# Setting the maximum atomic spin moment of Ba2NbRuO6 (P4/mmm) through control of biaxial strain in the (110) plane

For Ba2NbRuO6 (P4/mmm), the biaxial strain in the (110) plane is sought at which the maximum atomic spin moment comes to 0.45 μB, with a tolerance of 0.02 μB. Each run uses LDA as implemented in VASP. The available runs are restricted to the settings -1.5, 0, +1.5 and +3 %.

The first run, at 0 %, gives 0.32 μB. The value is too low, but one run alone does not indicate the direction of change, so a second run follows at -1.5 %, giving 0.20 μB. The last two results, joined by a straight line, reach the target at roughly +1.6 %. At +1.5 %, the nearest available setting, the result is 0.44 μB. With this result the target of 0.45 μB is met within the tolerance, and the search ends.